The search covers 8 crystals of space group Fmmm that contain tungsten, looking for a density of states near the Fermi level of 0.54 states/eV per atom within 0.01 states/eV per atom. I calculated the density of states near the Fermi level for one candidate at a time, with PBE in VASP 6.6.1.

From earlier calculations, the volume per atom of each candidate is already known:

```
candidate  volume per atom (Å³)
TaW2Si6                   14.02
W2MoSi6                   13.65
AgW4                      16.44
NbW2Si6                   14.02
Al3W2                     15.63
VW2Si6                    13.43
TiW6                      16.16
Ta2W3                     16.90
```

A helpful pattern from earlier work on crystals of space group Fmmm that contain tungsten is that those with a larger volume per atom mostly have a higher density of states near the Fermi level. We can use that to decide which candidate to try.

I started with VW2Si6, which gives 0.32 states/eV per atom. Too low, so the next choice is a crystal whose volume per atom is larger. That is Al3W2, at 15.63 Å³, and it comes out at 0.48 states/eV per atom. From a linear estimate based on the last two results, a volume per atom of about 16.46 Å³ is needed. Among the remaining crystals AgW4, at 16.44 Å³, is nearest to that. It gives 0.55 states/eV per atom. This crystal is the answer, since its result is within the tolerance of the target.